Finding the biaxial strain in the (0001) plane that gives SrMg2As2 (P-3m1) the wanted maximum zone-centre phonon frequency without LO shift

The target is a maximum zone-centre phonon frequency without LO shift of 271.1 cm⁻¹ for SrMg2As2 (P-3m1), within 2.0 cm⁻¹, and the setting to be found is the biaxial strain in the (0001) plane. All runs use PBE in VASP 6.6.1. The available settings are limited to -3, -2, -1 and 0 %, and no runs are possible between or beyond them.

Starting at 0 %, the calculation gives 262.3 cm⁻¹. The starting setting sat at the edge of what is available, and the value it produced is too low. That leaves only settings on one side. Running -1 % next gives 266.8 cm⁻¹. Drawing a straight line through the last two results gives about -2.0 % for the target. The closest setting that can be run is -2 %. It gives 276.4 cm⁻¹. The search ends without a setting inside the tolerance. Settings -2 % and -1 % are neighbours, and their results bracket 271.1 cm⁻¹ without either falling within range. Of the two, -1 % comes closest with 266.8 cm⁻¹. Interpolating linearly between them puts the target at about -1.4 %.